The task is to find, among 14 crystals of space group I-42m, a crystal whose effective electron mass is 0.26 mₑ. A deviation of 0.01 mₑ is allowed. The calculations use HSE06 in VASP 6.6.1, one crystal after another. The table lists the minimum direct gap for each candidate. These values come from earlier calculations.

<table>
<tr><th>candidate</th><th>minimum direct gap (eV)</th></tr>
<tr><td>Cu2HgSiSe4</td><td>1.03</td></tr>
<tr><td>AlCd2AgTe4</td><td>1.76</td></tr>
<tr><td>CdCu2SiTe4</td><td>1.31</td></tr>
<tr><td>LiMg2GaS4</td><td>4.40</td></tr>
<tr><td>NaMg2AlSe4</td><td>3.57</td></tr>
<tr><td>AlCd2AgS4</td><td>2.54</td></tr>
<tr><td>CdAu2SnS4</td><td>0.31</td></tr>
<tr><td>GaCd2AgS4</td><td>2.12</td></tr>
<tr><td>AgAu2PSe4</td><td>0.42</td></tr>
<tr><td>Cu2HgSiS4</td><td>1.67</td></tr>
<tr><td>Mg2ZnCdSe4</td><td>2.66</td></tr>
<tr><td>LiAlCd2Te4</td><td>2.39</td></tr>
<tr><td>LiInCd2Se4</td><td>2.10</td></tr>
<tr><td>Mg2AlAgS4</td><td>3.75</td></tr>
</table>

Earlier results for crystals of space group I-42m show that those with a larger minimum direct gap mostly have a larger effective electron mass. We use this to choose the next candidate. The search begins with LiMg2GaS4, which gives 0.30 mₑ. The value exceeds the target. Next is Mg2AlAgS4, with a smaller minimum direct gap, namely 3.75 eV. The calculation gives 0.25 mₑ. This matches the target of 0.26 mₑ, so this crystal is the answer.